Which biaxial strain in the (0001) plane gives Ga6In2Se5S3 (P3m1) a density of 4.869 g/cm³, within 0.008 g/cm³? Runs with r2SCAN+D3(BJ) in GPAW 26.7.0 are used to find it. Runs are available only at -2.25, -1.5, -0.75 and 0 %.

The first setting is 0 %. It gives 4.819 g/cm³. So far the result is too low. Because stretching a crystal usually lowers its density, the search moved to -0.75 %. That run gave 4.870 g/cm³. The target of 4.869 g/cm³ is reached within the tolerance. The search ends here after two runs.